Strain along [001] under uniaxial stress as a control on the mean nearest-neighbour distance of ZrTiO4 (Pmmm)

This section traces a search for the strain along [001] under uniaxial stress at which the mean nearest-neighbour distance of ZrTiO4 (Pmmm) equals 2.0119 Å, within 0.0005 Å, based on PET-MAD-S 1.6 calculations performed in UPET 0.3.1. It should be kept in mind that the calculations were restricted to -1, 0, +1 and +2 %.

We begin at 0 %, where the calculation yields 2.0070 Å. The current value is too low, and the physics offers a clear guide here: stretching a crystal usually moves its atoms apart. Following this, the search turns to +1 %, where the value is 2.0099 Å. Fitting a straight line to the last two results gives an estimate of about +1.7 %. The nearest available choice is +2 %, where the calculation returns 2.0122 Å. This meets the target of 2.0119 Å within the tolerance, which concludes the search after three runs.